### Finding the share of Sn replaced by Bi that gives NaSn3 (Cu3Au type) a chosen density

We want to find the share of Sn replaced by Bi at which NaSn3 (Cu3Au type) has a density of 8.33 g/cm³, give or take 0.10 g/cm³. To do so, we run calculations with r2SCAN in VASP. It helps to keep in mind that the calculations cover just 0, 16.7, 66.7, 83.3 and 100 %, and nothing beyond these settings.

A first calculation at 100 % yields 9.00 g/cm³. The first run already used a setting at one end of the available range, and its result came out too high. That leaves only settings on one side to try, so the next run uses 83.3 %. It gives 8.53 g/cm³. The last step went the right way but not far enough, so the next run is at 66.7 %, further on. It gives 8.04 g/cm³. Two adjacent settings, 66.7 % and 83.3 %, produce results on opposite sides of 8.33 g/cm³, but both are too far from it to count. The search therefore finds no suitable setting. The closest result belongs to 83.3 %, at 8.53 g/cm³, and linear interpolation between the two puts the target near 77 %.